We determine the strain along [010] under uniaxial stress at which the uniaxial stress of RuAs2 (Pnnm) reaches -2.201 GPa to within 0.500 GPa, using PBE+SOC calculations performed with the unnamed plane-wave code. The available runs are restricted to settings of -1.5, -0.75, +0.75 and +1.5 %.

A first calculation is made at +0.75 %, giving 2.433 GPa. The current value is too high. As more stretching needs more tensile stress, the appropriate next setting is -0.75 %, for which the calculation returned -2.528 GPa. The result agrees with the target of -2.201 GPa within the tolerance, which concludes the search.